This entry finds the pressure at which the density of Ta3Nb3C2N4 (Cm) reaches 11.83 g/cm³, within 0.01 g/cm³. Calculations with r2SCAN in the unnamed code supply each value. Only the settings 0, 2.5, 5 and 7.5 GPa are available for this search.

The initial setting is 2.5 GPa, and the result is 11.66 g/cm³.

The value so far is too low. Since pressure raises the density, the search moves to 7.5 GPa, which gives 11.83 g/cm³. This meets the target of 11.83 g/cm³ within the tolerance, so no further run follows.